Calculations with PBEsol in VASP 6.6.1 are used to find a share of In replaced by Ga for InS (Pnnm). At that setting, the lattice parameter b should equal 10.6794 Å within 0.0500 Å. Calculations are available only at the following settings: 0, 25, 50, 75 and 100 %.

The search starts at 25 %, which gives 10.4261 Å.
So far the value is too low. To learn which way to go, we calculate at 50 % as well. This gives 10.1374 Å.
A linear estimate from the last two results points to about 3 %. We take the closest setting, 0 %, and obtain 10.6766 Å.
This is within the tolerance. No further run is needed.

The following table summarises the runs. The order is that in which they were carried out.

```
share replaced (%)    b (Å)
25                  10.4261
50                  10.1374
0                   10.6766
```